The target is a band gap of 2.48 eV ± 0.07 eV for ZnS (zinc blende). The share of Zn replaced by Cd is varied, and each setting is evaluated with GLLB-SC in GPAW. The crystal structures used here had previously been relaxed with LDA. No settings other than 0, 25, 50, 75 and 100 % are accessible in the calculations.

Starting at 0 % gave 3.92 eV. A value that was too high was obtained with the first run, which used an extreme setting. Settings on one side only are left to be tried. 50 % was run next and yielded 2.92 eV. A straight line through the last two runs reaches the target at about 72 %. The nearest available setting, 75 %, gave 2.70 eV. Since the target was approached but not reached, the setting was taken further to 100 %, where 2.44 eV was obtained. The required value of 2.48 eV is reproduced within the tolerance. No further settings were tried. If exactly 2.48 eV is required, interpolation between the runs gives a setting of about 96.2 %.